Calculations with WC, run in SIESTA 5.4.2, are used here to find the biaxial strain in the (0001) plane that brings the band gap of AlAsO4 (P3_121) to 3.568 eV within 0.005 eV. The structures themselves come from an earlier relaxation with PBE. The calculations can only be run at a fixed set of settings: 0, +1, +2 and +3 %.

The search opens at +3 %, with a result of 3.531 eV. A shortfall at the very edge of the range tells us where not to look. The search therefore continues on the one remaining side with +1 %, which returns 3.603 eV. A linear estimate puts the target at about +2.0 %. With +2 % as the closest available setting, the calculation returns 3.568 eV. That meets the target within the tolerance, so no further runs are needed.